Pressure of TaC (rock salt) as a function of isotropic strain

For TaC (rock salt), which isotropic strain gives a pressure of -15.4 GPa within 1.0 GPa? Calculations with r2SCAN in the unnamed code decide. Runs can be made only at -3.44, -1.01, -0.52, -0.48, -0.18, +0.57, +0.6, +1.74, +2.12, +2.92, +4.74 and +5.07 %.

First run, at +0.57 %: -5.6 GPa. Result so far: too high. Known relation: compressing the lattice raises the pressure. Next setting accordingly: +0.6 %. Value: -5.9 GPa.

The linear estimate is about +1.550 %, and the nearest setting available is +1.74 %. It gives -15.7 GPa. The result lies within the tolerance around the target -15.4 GPa. The search stops after three runs.

The runs, in order of execution:

```
strain (%),pressure (GPa)
0.57,-5.6
0.6,-5.9
1.74,-15.7
```